# Band gap of Ga3InN4 (Cm) as a function of share of In replaced by Al

The question here is at which share of In replaced by Al the band gap of Ga3InN4 (Cm) comes within 0.1 eV of 2.6 eV. I answered it with r2SCAN calculations in GPAW 26.7.0. For the structures I relied on a prior relaxation with PBEsol. My runs can be set up at 0, 33.3, 66.7 and 100 % and nowhere else.

The first run, at 33.3 %, gives 2.1 eV. Too low, but from one run alone I could not tell which way to move. A second run at 100 % gives 3.1 eV.

Drawing a straight line through the last two points puts the target at about 67 %. At 66.7 %, the closest available setting, the result is 2.6 eV. This meets the target: at 66.7 % the result is 2.6 eV, after three runs in all.